This section searches for the strain along [111] under uniaxial stress at which ZnTe (zinc blende) has a density of 5.66 g/cm³, within 0.01 g/cm³. The runs use r2SCAN in the unnamed code. At present, the runs are limited to -1.6, -0.8, 0, +0.8 and +1.6 %.

At 0 %, the starting run gives 5.61 g/cm³. It is known that stretching a crystal usually lowers its density. With the current value too low, the next setting is -0.8 %, and it gives 5.63 g/cm³.

By a linear estimate from the last two runs, the target lies at about -2.00 %. Running at -1.6 %, the nearest available setting, gives 5.66 g/cm³. This is within the tolerance, so the search ends here.